Finding the biaxial strain in the (001) plane that gives Pb4SeS3 (Pmmm) a wanted density

The aim is to find the biaxial strain in the (001) plane at which Pb4SeS3 (Pmmm) has a density of 7.96 g/cm³, to within 0.02 g/cm³. Runs are made with r2SCAN in VASP. Only the following settings can be run: -3.6, -2.4, -1.2 and 0 %.

Starting at 0 %, the value comes out as 7.61 g/cm³. Current value: too low. Because stretching a crystal usually lowers its density, the search moves toward -1.2 %. Result: 7.73 g/cm³. From the last two results, a straight line meets the target at roughly -3.5 %. The run at -3.6 %, the closest available, gives 7.96 g/cm³. The result falls within the tolerance. No further runs are needed.